Which biaxial strain in the (0001) plane puts the mean nearest-neighbour distance of Mg2GeO4 (P-3m1) where I want it

I am searching for the biaxial strain in the (0001) plane that brings the mean nearest-neighbour distance of Mg2GeO4 (P-3m1) to 1.8180 Å, within 0.0005 Å. Each run is a rigid-ion Morse calculation in LAMMPS 22 Jul 2025. The settings open to me are -1, -0.5, 0, +0.5 and +1 %, and nothing else.

The first run, at 0 %, gives 1.8223 Å.
So far the result is too high. I know that stretching a crystal usually moves its atoms apart, so the next setting to try was −1 %. It gave 1.8177 Å.
Good enough: the result is within tolerance, and I made two runs in total.
I estimate by interpolation that exactly 1.8180 Å lies at about −0.935 %.